Our question concerns AlN (wurtzite): for which strain along [0001] under uniaxial stress is its uniaxial stress equal to -5.04 GPa, within a tolerance of 0.50 GPa? We answer it by calculation, using GPAW 26.7.0 with PBE. The available settings are limited to -1.6, -0.8, +0.8 and +1.6 %, and the answer must be sought among these.

At +1.6 %, the calculated value is 5.13 GPa. Our result is too high, and we use what is known to decide the next step. As more stretching needs more tensile stress, the appropriate setting is -0.8 %. With it we obtain -2.46 GPa. If we draw a straight line through the last two runs, it meets the target at roughly -1.62 %. We therefore take the nearest available setting, -1.6 %, and obtain -4.82 GPa. This lies within the tolerance, and we stop the search at this point.